Which of 12 sheets that contain tungsten has a minimum direct gap of 1.269 eV, within 0.020 eV? The minimum direct gap is calculated for one candidate at a time with PBE+D3(BJ) in VASP 6.6.1.

Earlier calculations give the following values of mean nearest-neighbour distance for the candidates.

| candidate | form | mean nearest-neighbour distance (Å) |
|---|---|---|
| W2Se3S | single layer | 2.47 |
| WMo3S8 | single layer | 2.40 |
| WS2 | turned 180°, S over S | 2.41 |
| WMoTe3S | 2 layers | 2.56 |
| WMo2Se6 | 2 layers | 2.53 |
| W2MoSe2S4 | single layer | 2.43 |
| W2TeS3 | single layer | 2.46 |
| W3TeS5 | single layer | 2.44 |
| WO2 | 2 layers | 2.05 |
| W3MoTeS7 | single layer | 2.43 |
| WMo2Se2S4 | 2 layers | 2.43 |
| WMoS4 | 3 layers | 2.40 |

Since earlier results for sheets that contain tungsten show a smaller minimum direct gap mostly where the mean nearest-neighbour distance is larger, the candidates are chosen with this in mind.

1. A first calculation, for W2Se3S, yields a minimum direct gap of 1.666 eV.
2. This is too high, so a crystal with a larger mean nearest-neighbour distance comes next: WMoTe3S, whose mean nearest-neighbour distance is 2.56 Å. It gives 0.837 eV.
3. Linear estimate from the last two results: a mean nearest-neighbour distance of about 2.51 Å. Nearest among those left is WMo2Se6 with 2.53 Å. Its result is 1.426 eV.

Search outcome: the results so far and the rule guiding the search indicate that the wanted crystal should have a mean nearest-neighbour distance between 2.53 Å and 2.56 Å. None of the untried candidates falls in that range. The closest value found was that of WMo2Se6, at 1.426 eV, after three runs.